## Selection of a crystal from crystals of four elements by its minimum direct gap

The aim is to find which of 16 crystals of four elements has a minimum direct gap of 2.47 eV within 0.10 eV. Calculations with r2SCAN+rVV10 in VASP 6.6.1 treat the candidates one after the other. All calculations use structures that we first relax with PBE. The candidates and their known mean atomic mass are as follows.

```
candidate   structure  mean atomic mass (u)
LiMg6GaO8      P4/mmm                 21.91
Y2ScInN4         C2/m                 49.20
Zn2SiSnO6          R3                 37.35
Tl2CdSnTe4      I-42m                143.78
Ga3SbAsP         Imm2                 72.80
HfTiPb2O6        P4mm                 73.68
Sr2TiSnO6      P4/mmm                 43.78
YScAl2O6       P4/mmm                 28.38
MgHfAl2O6         R32                 35.28
Li2TaVO6          R-3                 34.18
SiGeSn2O8          Pm                 38.84
Mg2InTlH6      P4/mmm                 37.39
BaCdSbF        P4/nmm                 97.62
Na2TaNbO6        Amm2                 41.58
NaLuBiI        P4/mmm                133.46
Sr2NbAlO6      P4/mmm                 39.11
```

The choice of candidates follows a trend seen in earlier results for crystals of four elements. In these, a higher mean atomic mass usually comes with a smaller minimum direct gap.

1. For Y2ScInN4, the first candidate, the calculation gives 1.82 eV.
2. Since the result is too low, the next candidate has a lower mean atomic mass. Li2TaVO6 (34.18 u) gives 1.77 eV.
3. The result for Li2TaVO6 moves away from the target, against the rule of thumb, so the mean atomic mass is not all that counts. We continue the search. Since the result is too low, the next candidate has a lower mean atomic mass. LiMg6GaO8 (21.91 u) gives 3.49 eV.
4. A linear estimate from the last two results places the target near a mean atomic mass of 29.19 u. The nearest remaining candidate, YScAl2O6 with 28.38 u, yields 2.44 eV.

This crystal fulfils the criterion, which concludes the search.